# Which of the crystals of space group P-4m2 has the wanted minimum optical phonon frequency?

Task: among 12 crystals of space group P-4m2, find one with a minimum optical phonon frequency of 304 cm⁻¹, within 10 cm⁻¹. Each candidate is calculated separately with PET-OMAD-S in UPET.

The table below lists the bulk modulus of every candidate, taken from earlier calculations.

\begin{tabular}{lr}
\hline
candidate & bulk modulus (GPa) \\
\hline
B2AsN & 195.58 \\
Sc2ZnCuSi4 & 96.06 \\
Zn2TeS & 59.71 \\
ZnCd2HgTe4 & 42.13 \\
LiIn3As2Se2 & 40.30 \\
MgZnO2 & 128.87 \\
Si7Ge8Sn & 71.68 \\
AlInP2 & 73.48 \\
ZnHg3Te4 & 42.41 \\
La2Pd3Pt3 & 139.38 \\
ScInN2 & 136.44 \\
GaBN2 & 257.15 \\
\hline
\end{tabular}

The choice is guided by earlier results for crystals of space group P-4m2, where a higher minimum optical phonon frequency is mostly found together with a higher bulk modulus.

We start with La2Pd3Pt3. Its minimum optical phonon frequency comes out as 29 cm⁻¹.

Too low. A higher bulk modulus is needed, so GaBN2 (257.15 GPa) is next, giving 328 cm⁻¹.

The result is too high, so the search moves to a lower bulk modulus. For B2AsN, with 195.58 GPa, the value is 298 cm⁻¹.

This crystal matches the target of 304 cm⁻¹ within the tolerance, so it is the one we were looking for.